Which of the 12 crystals that contain cadmium reaches a band gap of 3.7 eV, within 0.1 eV? To answer this, PW91 calculations in Quantum ESPRESSO 7.5 are run for one candidate at a time. All calculations start from structures previously relaxed with PBEsol.

Known in advance, the mean atomic mass of the candidates is shown below.

```
candidate     structure  mean atomic mass (u)
TiCd             P4/nmm                 80.14
Zn2CdSn           F-43m                 90.47
TiCdSb2             R3m                100.95
Cd4HgS5          P6_3mc                 81.05
MgZnCd2S4           I-4                 55.34
Na2CdCl4           Pbam                 42.88
MgCdSeS             R3m                 61.94
MgZnCd2Te2S2         P1                 79.23
Cd3AsP            P-6m2                 88.63
Mg3CdI2N2          Cmm2                 58.39
Na4MgCdCl8         P2/m                 36.59
Cd3SeS2              Cm                 80.05
```

Guiding the choice is a trend seen in earlier results for crystals that contain cadmium, where a higher mean atomic mass mostly goes with a smaller band gap. The search opens with Na4MgCdCl8, which gives 4.1 eV. With the result too high, Na2CdCl4 is chosen for its higher mean atomic mass of 42.88 u. It yields 3.7 eV. This crystal is the one the search was looking for, found after two runs.